At which biaxial strain in the (001) plane does the band gap of Si2SnC3 (I-4m2) reach 1.73 eV, within 0.02 eV? Calculations with HSE06@PBE in GPAW answer this. Before these calculations, the crystal structures had been relaxed with PBEsol. Calculations are available only at the following settings: -2.4, -1.2, 0, +1.2 and +2.4 %.

We start at 0 % and obtain 1.94 eV. Since the result is too high and one run cannot tell the direction, a second run follows at +1.2 %. It gives 2.06 eV.

Drawing a straight line through the last two results puts the target near -2.1 %. At the nearest setting, -2.4 %, the result is 1.72 eV. The result is close enough to the target of 1.73 eV, and the search stops here.